For Pt (fcc), the pressure required to bring the mean nearest-neighbour distance to 2.75 Å, within 0.01 Å, was established by a series of r2SCAN calculations with the unnamed plane-wave code. The search is limited to the values 0, 5, 10 and 20 GPa, at which calculations can be performed.

The first calculation, performed at 0 GPa, yielded 2.79 Å.

The value obtained so far was too high. Since pressure usually brings the atoms closer together, the search moved to 10 GPa, which gave 2.75 Å.

This is within the tolerance, and the search was therefore ended.